**Setting the thickness of a hydrogen-capped film with (110) faces to hit a target ionisation energy for GeSn (zinc blende)**

I looked for the thickness of a hydrogen-capped film with (110) faces at which GeSn (zinc blende) has an ionisation energy of 4.66 eV, within 0.02 eV. The runs used PBEsol in GPAW. The structures were relaxed first, with PBE. These calculations used them as they were. Keep in mind that the settings are limited to 4.4, 6.6, 8.8 and 11 Å.

The starting point was 4.4 Å, which gave 4.93 eV. The first run used a setting at one end of the range, and its value was too high. So only settings on one side are left. Next I tried 8.8 Å. It gives 4.52 eV.

The runs at 4.4 Å and 8.8 Å bracket the target. Next was 6.6 Å, in between. That gave 4.65 eV. So 6.6 Å does it, with 4.65 eV. In total I needed three runs.